TiGeO4 (P-42_1m): biaxial strain in the (001) plane needed for a given strain normal to the plane

TiGeO4 (P-42_1m), strain normal to the plane. Want −1.030 %, within 0.100 %. Will scan biaxial strain in the (001) plane. PET-OMAD-S calculations in UPET. We can compute at -1.6, -0.8, +0.8 and +1.6 % and at no other settings.

First calculation at −1.6 % gives 1.224 %.

So far the value is too high. We know that a crystal that is stretched in a plane usually gets thinner across it. That points to +0.8 %, which gives −0.545 %.

By a straight line through the last two points, the target lies at about +1.46 %. The run at +1.6 %, the closest setting available, gives −1.060 %.

Close enough to −1.030 %. Search done after three runs.

Here are the runs in the order they were done.

| strain (%) | normal strain (%) |
|---|---|
| −1.6 | 1.224 |
| 0.8 | −0.545 |
| 1.6 | −1.060 |